**Dependence of the lattice parameter b of In5As4P (Cm) on share of In replaced by Zn**

To locate the share of In replaced by Zn that brings the lattice parameter b of In5As4P (Cm) to 4.1793 Å (tolerance 0.0060 Å), we carried out a series of PET-OMat-S+D3(BJ) calculations with UPET. Calculations are available only at the following settings: 0, 6.67, 10 and 20 %.

At 10 %, the calculation gives 4.2496 Å.

This lies above the target. A second run at 6.67 %, needed to determine the direction of change, yields 4.2635 Å.

The previous change moved the value away from the target. A run on the opposite side, at 20 %, yields 4.1813 Å.

This lies within the tolerance of the target value, and the search therefore stops here.